The thickness of a film with (100) faces at which the mean nearest-neighbour distance of In (I4/mmm) attains 3.3009 Å, to within 0.0040 Å, is to be determined. For this purpose, calculations are carried out with PET-MAD-S 1.6 using UPET 0.3.1. The settings open to calculation are restricted to 5, 6.7, 8.4 and 10.1 Å.

A value of 3.2461 Å results from the first run, at 6.7 Å. This falls short of the target, but one run alone does not reveal how the value responds to the setting. A second run at 5 Å gives 3.2984 Å. With this result the target of 3.3009 Å is reached within the tolerance, and the search is ended.